## Screening crystals of two elements for a specified volume per atom

Task: search 10 crystals of two elements for a volume per atom of 11.3 Å³ within 1.0 Å³, running PBE in VASP for one candidate at a time. The candidates, with their known mean atomic mass:

```
candidate,structure,mean atomic mass (u)
SbC,rock salt,67
TlRu2,fluorite,136
Cd3Te5,P-4m2,122
Li3Ga5,P1,46
Tl3H2,R-3m,123
CsGa,P4/mmm,101
TiBr3,Cu3Au type,72
MgO,R3m,20
HgF6,Fm-3m,45
Li2H,P4/mmm,5
```

Use the trend found earlier for crystals of two elements: a higher mean atomic mass mostly means a larger volume per atom.

1. The search begins with SbC, giving 14.6 Å³.
2. Too high, so the next pick has a lower mean atomic mass: Li3Ga5, 46 u, giving 16.3 Å³.
3. The value for Li3Ga5 is further off than before, against the rule of thumb. Mean atomic mass is not all that matters, and the search continues. Since the value is too high, HgF6 follows, its mean atomic mass being lower at 45 u. It yields 12.7 Å³.
4. The result is above the target, so we move to a lower mean atomic mass and take MgO, at 20 u. Result: 12.2 Å³.

The search ends at MgO, which gives 12.2 Å³, after four runs.